For InCuH2O2 (P-4m2), we vary the pressure and calculate the lattice parameter c with PET-MAD-S 1.6 in UPET 0.3.1 until it meets 2.809 Å, within 0.006 Å. Only the settings 0, 2, 4, 6 and 8 GPa are available for runs.

The first run, at 8 GPa, gives 2.788 Å.

The current result is too low, and pressure usually shortens the lattice parameters. The next run therefore uses 6 GPa and yields 2.813 Å.

That is within the tolerance, which ends the search after two runs.

Interpolated between the runs, exactly 2.809 Å lies at roughly 6.32 GPa.